### Finding the biaxial strain in the (100) plane that gives Sr2Ca2As2O (Cmm2) a chosen in-plane stress

In this search, the setting that changes is the biaxial strain in the (100) plane, and the goal is an in-plane stress of 2.01 GPa for Sr2Ca2As2O (Cmm2), within 0.20 GPa. All runs use r2SCAN in VASP. The calculations can only be carried out at a fixed set of settings, namely -2, -1, +1 and +2 %.

The search opens at −1 %, with a result of −1.20 GPa. The value so far is too low. Since more stretching needs more tensile stress, the next setting to try is +1 %, on the side this points to. It gives 1.11 GPa. A straight line through the last two runs reaches the target at about +1.8 %. The nearest available setting is +2 %, which gives 2.13 GPa. The value now falls within the accepted range around the target, so the search is complete after three runs.

For reference, all the runs mentioned so far are collected here in the order they were made.

| strain (%) | in-plane stress (GPa) |
|---|---|
| −1 | −1.20 |
| 1 | 1.11 |
| 2 | 2.13 |